For MgCdSeS (P3m1), the pressure is adjusted until the mean nearest-neighbour distance comes to 2.4210 Å, within 0.0040 Å. The mean nearest-neighbour distance is calculated with PET-OMAD-S in UPET 0.3.1. Runs are available only at 0, 1.5, 3 and 6 GPa.

The search starts at 0 GPa. The result is 2.4972 Å.

So far the result is too high. Because pressure usually brings the atoms closer together, the search moved to 1.5 GPa. That run gave 2.4747 Å.

A straight line through the last two runs reaches the target at about 5.1 GPa. The nearest available setting is 6 GPa. It gives 2.4200 Å.

The target of 2.4210 Å is reached within the tolerance. The search ends here after three runs.